### Finding the biaxial strain in the (100) plane that gives Ga2O3 (C2/m) a chosen minimum direct gap

Our target is a minimum direct gap of 1.774 eV for Ga2O3 (C2/m), with a tolerance of 0.010 eV. The setting we vary is the biaxial strain in the (100) plane, and each run uses PBE in VASP 6.6.1. Calculations are available only at the following settings: 0, +1.5, +3 and +4.5 %.

Our first setting is +1.5 %. The result is 1.921 eV.

The value is too high. With only one run we cannot tell the direction, so we try +4.5 % next and get 1.777 eV. That is close enough: 1.777 eV at +4.5 %. The search is finished after two runs.